Worked exercise: from a list of 15 crystals that contain silicon, identify one with a volume per atom of 13.3 Å³, give or take 0.3 Å³. The calculations use AM05 in Quantum ESPRESSO and are done one by one. For every candidate the mean atomic mass is known beforehand, as listed here.

```
candidate         structure  mean atomic mass (u)
BaSiO3                 Amm2                 42.68
RuSi                  P2_13                 64.58
CaSiO3     cubic perovskite                 23.23
IrRuSi2              P4/mmm                 87.36
Si3P4                 I-43d                 29.74
Rb2PtSi2              P-3m1                 84.44
Hf5Si3             P6_3/mcm                122.09
Si3N4                P6_3/m                 20.04
La2MgSiO6            P4/mmm                 42.62
TiPdSi2                Pmmm                 52.61
Sc2SiGeO7                Cm                 27.51
HfPtSi                 Pnma                133.89
ZrSiC2               P6_3mc                 35.83
TiPdSi         half-Heusler                 60.79
CoRuSi2              P4/mmm                 54.04
```

Earlier results for crystals that contain silicon show that those with a higher mean atomic mass mostly have a larger volume per atom. We use this to guide the choice.

We begin with Si3N4, and its volume per atom is found to be 10.5 Å³. To bring the value up, we move to ZrSiC2, whose mean atomic mass of 35.83 u is higher. Its result is 13.1 Å³. That matches the target of 13.3 Å³, so this crystal is the one sought.